Finding the share of In replaced by Ga at which In2AsP (P3m1) reaches a target lattice parameter c

The question addressed here is the share of In replaced by Ga needed for the lattice parameter c of In2AsP (P3m1) to reach 6.57 Å within 0.03 Å. It is answered by PBE calculations run in CP2K 2026.2. Calculations are available only at 0, 16.7, 66.7, 83.3 and 100 %.

Beginning at 0 %, the calculation returns 7.07 Å.

A value that is too high at the extreme setting of the range leaves only one direction open. The search continued with 66.7 % and obtained 6.71 Å.

A straight line through the last two runs reaches the target at about 93 %. The nearest available setting is 100 %, which gives 6.56 Å.

This satisfies the tolerance around the target 6.57 Å, and the search concludes after three runs.

The table below lists all runs described above in the order in which they were carried out.

| share replaced (%) | c (Å) |
|---|---|
| 0 | 7.07 |
| 66.7 | 6.71 |
| 100 | 6.56 |